**Tuning the minimum direct gap of GaP (zinc blende) by pressure**

We search for the pressure that brings the minimum direct gap of GaP (zinc blende) to 2.876 eV ± 0.010 eV, using G0W0@PBEsol in VASP. The crystal structures had been relaxed with PBEsol before these calculations. The accessible settings are limited to 0, 0.5, 1 and 1.5 GPa.

The first run, at 0 GPa, gives 2.741 eV. At the end of the range, the first run fell short of the target. That leaves the settings on one side only. With 1 GPa, the result is 2.844 eV.

A straight line through the last two results puts the target near 1.31 GPa. We run the nearest available setting, 1.5 GPa, and get 2.896 eV. Neither 1 GPa nor 1.5 GPa gives a result within the tolerance, although the target of 2.876 eV lies between them and no setting exists in between. The best is 1.5 GPa, with 2.896 eV. A straight line through both results meets the target at roughly 1.31 GPa.